The question for GeSn (Fmmm) is this: at which biaxial strain in the (001) plane does its density come to 6.483 g/cm³, within 0.004 g/cm³? Calculations with PBE in Quantum ESPRESSO will tell us. The calculations, however, can be carried out only at 0, +1.5, +3 and +4.5 %, so any answer has to come from among these settings.

At +3 %, the first calculation gives a value of 6.470 g/cm³. To correct a value that is too low, we use the fact that stretching a crystal usually lowers its density. It points to 0 % as the next setting, for which we find 6.596 g/cm³.

With the target enclosed by the runs at 0 % and +3 %, we choose +1.5 %, which lies between them, and the calculation gives 6.481 g/cm³. Since this is within the tolerance of the target, the search ends at this point. Between the runs, interpolation puts the point of exactly 6.483 g/cm³ near +1.47 %.